### Looking through crystals that contain magnesium for the isotopically pure lattice thermal conductivity at 300 K we are after

The search runs over 16 crystals that contain magnesium. The target isotopically pure lattice thermal conductivity at 300 K is 17.0 W/(m K), within 1.0 W/(m K). One candidate at a time gets a PET-MAD-S 1.6 calculation in UPET.

We do know the mean atomic mass of every candidate. The table lists it:

| candidate | structure | mean atomic mass (u) |
|---|---|---|
| MgCdTe2 | P-4m2 | 97.98 |
| CaMg2Bi2 | P-3m1 | 101.33 |
| MgZn4S5 | I-4m2 | 44.61 |
| MgHg4S5 | I-4m2 | 98.70 |
| MgSe | wurtzite | 51.64 |
| MgZnO2 | Pmc2_1 | 30.42 |
| SrMg2Bi2 | P-3m1 | 110.84 |
| MgZnSe2 | P3m1 | 61.91 |
| MgPbSe2 | R-3m | 97.36 |
| Mg3BN3 | P4/mmm | 17.96 |
| MgF2 | rutile | 20.77 |
| MgSiO3 | R-3c | 20.08 |
| Mg2SbN3 | Cmc2_1 | 35.40 |
| MgHgSe2 | P-4m2 | 95.71 |
| MgCdC2O6 | R-3 | 25.67 |
| CaMg3S4 | Pm-3m | 30.15 |

Earlier results for crystals that contain magnesium show a trend. Those with a higher mean atomic mass mostly have a lower isotopically pure lattice thermal conductivity at 300 K. We use this to guide the choice.

The first candidate is SrMg2Bi2. Its isotopically pure lattice thermal conductivity at 300 K comes out at 4.2 W/(m K). The result is too low, so the next mean atomic mass should be lower. MgZnSe2 has 61.91 u. It gives 16.0 W/(m K). That result falls inside the tolerance. The search ends here with this crystal, after two runs.